Dependence of the volume per atom of MgF2 (rutile) on strain along [001] under uniaxial stress

We sought the strain along [001] under uniaxial stress at which the volume per atom of MgF2 (rutile) reaches 11.164 Å³, within 0.010 Å³, using PBEsol+D3 calculations in SIESTA. Only the settings -2, -1, 0, +1 and +2 % can be computed.

We started at -2 % and obtained 10.970 Å³.

So far the result is too low. It is known that stretching a crystal usually gives it more volume. The search therefore moves to -1 %. There the value is 11.019 Å³.

Drawing a straight line through the last two results gives about +2.0 % for the target. The closest setting available, +2 %, gave 11.168 Å³.

This lies within the tolerance of the target value. No further runs are needed.